## Searching crystals that contain lead for a target minimum direct gap

We have 13 crystals that contain lead and want the one whose minimum direct gap is 0.622 eV, within 0.070 eV. Each candidate gets its own G0W0@PBE calculation in VASP, one after another. Before any of this, the structures had been relaxed with a different method, rev-vdW-DF2. The table below gives the mean atomic mass, which we already have for each candidate.

| candidate | structure | mean atomic mass (u) |
|---|---|---|
| SnPbTeS | Pmn2_1 | 121 |
| Pb2SeS | P4/nmm | 131 |
| PbO | P4/nmm | 112 |
| Sn3PbO4 | Cm | 78 |
| GePbS2 | Pmc2_1 | 86 |
| HgPbS2 | R3m | 118 |
| PbTe | rock salt | 167 |
| Pb2Bi2Se5 | P-3m1 | 136 |
| PbS | Cmcm | 120 |
| SnPbSeS | Pm | 109 |
| SnPbO2 | P4mm | 89 |
| GePbPBr | Pmn2_1 | 98 |
| PbS | rock salt | 120 |

We lean on earlier results for crystals that contain lead here, which show that those with a higher mean atomic mass mostly have a smaller minimum direct gap.

Beginning with HgPbS2, we get a minimum direct gap of 1.286 eV.

The result is too high, so a crystal with a higher mean atomic mass comes next: Pb2Bi2Se5, with a mean atomic mass of 136 u. It gives 0.597 eV.

So the search stops here, since this crystal is the one we were after, found after two runs.